## Looking among crystals of three elements for a set mean nearest-neighbour distance

Aim: among 9 crystals of three elements, find one with a mean nearest-neighbour distance of 2.4795 Å, within 0.0200 Å. Candidates are calculated one by one with PET-OMat-S in UPET 0.3.1. The mean atomic mass of each candidate is already known and is listed below.

```
candidate	mean atomic mass (u)
LiVS2 (R-3m)	31
CdSnP2 (I-42d)	73
Ag2RhIr (P3m1)	128
Ti3MoN4 (Cmmm)	37
Mg2TeS (Cm)	52
Ru6GeSn (R-3m)	100
Nb5C2N3 (C2/m)	53
Hg2BiCl (R3m)	161
FeCo2Ni (Pmmm)	58
```

For crystals of three elements, earlier results link a higher mean atomic mass with a larger mean nearest-neighbour distance in most cases. That trend steers the choice of candidate.

Starting with CdSnP2, the result is 2.5608 Å. Since the value is too high, Nb5C2N3 is chosen for its lower mean atomic mass of 53 u. Its result is 2.1905 Å. A straight line through the two latest results meets the target at a mean atomic mass of about 69 u. FeCo2Ni (58 u) is the nearest still untried, and it gives 2.4866 Å. This is the crystal in question, and the search ends.